The question now is at which biaxial strain in the (110) plane the band gap of BaSrTi2O6 (Fm-3m) reaches 1.71 eV, to within 0.01 eV. I answer it with PBE calculations in VASP. My calculations are limited to the following settings: 0, +0.5, +1 and +1.5 %.

Starting at 0 %, I find 1.75 eV. My first run used a setting at one end of the range, and the value came out too high. That leaves settings on one side only, so I try +1 % next, which gives 1.68 eV. The linear estimate from the last two runs is about +0.57 %. The nearest setting I can use is +0.5 %, and there I obtain 1.71 eV. The result lies within the tolerance of the target, so I am done after three runs.